Screening crystals of space group Amm2 for a specified Young's modulus

The search covers 9 crystals of space group Amm2, of which one with a Young's modulus of 52.9 GPa, to within 2.0 GPa, is required. Each candidate is calculated individually with Stillinger-Weber in LAMMPS 22 Jul 2025.

Previous calculations supply the following values of the mean nearest-neighbour distance for the candidates.

```
candidate    mean nearest-neighbour distance (Å)
ZnCd2HgS4                                 2.4400
Zn4TeSe2S                                 2.4362
Zn4TeSeS2                                 2.4197
Hg4TeSe2S                                 2.6051
ZnCd3TeSe2S                               2.5614
Zn4TeS3                                   2.4001
Cd4TeSeS2                                 2.5763
CdHg3TeSeS2                               2.5843
Zn4Te2SeS                                 2.4708
```

Among crystals of space group Amm2, a larger mean nearest-neighbour distance has in earlier results mostly gone together with a lower Young's modulus. The search draws on this tendency. The first calculation, for Cd4TeSeS2, gives a Young's modulus of 78.7 GPa. Being too high, this value points to a crystal with a larger mean nearest-neighbour distance. Hg4TeSe2S, with 2.6051 Å, is calculated next and gives 48.5 GPa. A straight line through the last two results places the target at a mean nearest-neighbour distance of about 2.6009 Å. Of the remaining candidates, CdHg3TeSeS2 comes closest, with 2.5843 Å, and gives 57.1 GPa. On the basis of the results obtained so far and the criterion that guided the search, the desired crystal would be expected to have a mean nearest-neighbour distance between 2.5843 Å and 2.6051 Å. None of the remaining candidates falls within this interval, and the search therefore ends without a match. The closest result was that of CdHg3TeSeS2, at 57.1 GPa.